Here is how I searched 15 bismuth-doped crystals for a change in volume per atom of 3.518 %, within 0.200 %. The runs used r2SCAN in the unnamed plane-wave code, one candidate at a time.

The table lists the distance to the site's neighbours of every candidate. These values come from earlier calculations.

```
candidate	crystal structure	defect	mean distance to neighbours (Å)
TiCoSi	P-62m	Bi-doped, cell of 27 atoms	2.68
NiSi2	fluorite	Bi-doped, cell of 24 atoms	2.52
CaAl2O4	P2_1/m	Bi-doped, cell of 28 atoms	2.60
MoSiC2	R3m	Bi-doped, cell of 28 atoms	2.30
Cu2O	Pn-3m	Bi-doped, cell of 24 atoms	2.34
Si9Sn5	R3m	Bi-doped, cell of 42 atoms	2.76
In2Ge2O7	Fd-3m	Bi-doped, cell of 44 atoms	2.20
HfTi4N4	I4/m	Bi-doped, cell of 36 atoms	2.44
CdCuAgSiTe4	I-4	Bi-doped, cell of 40 atoms	2.95
TaW2C	R-3m	Bi-doped, cell of 28 atoms	3.01
La3SnO3	C2/m	Bi-doped, cell of 28 atoms	3.86
CoSi2	fluorite	Bi-doped, cell of 24 atoms	2.45
Mg2Si2AsP3	C2	Bi-doped, cell of 64 atoms	2.69
Ge	diamond	Bi-doped, cell of 32 atoms	2.72
Si3GeO8	Immm	Bi-doped, cell of 48 atoms	2.09
```

I chose by distance to the site's neighbours. In earlier results for bismuth-doped crystals, crystals with a larger distance to the site's neighbours mostly have a smaller change in volume per atom.

The first run was for Bi-doped Cu2O. It gave a change in volume per atom of 6.186 %. The result was above the target. So I went to a larger distance to the site's neighbours and chose Bi-doped CdCuAgSiTe4 (2.95 Å). That gave 2.502 %. The last two results, on a straight line, call for a distance to the site's neighbours near 2.78 Å. Among the remaining crystals, Bi-doped Si9Sn5 is closest with 2.76 Å. Its result was 0.730 %. Bi-doped Si9Sn5 went the wrong way, despite the rule of thumb. Distance to the site's neighbours clearly isn't the whole story. The search continued. Since the value lies below the target, we take Bi-doped HfTi4N4, whose distance to the site's neighbours is smaller at 2.44 Å. Its result is 3.548 %. That matches 3.518 % within the tolerance. This is the one. It took four runs.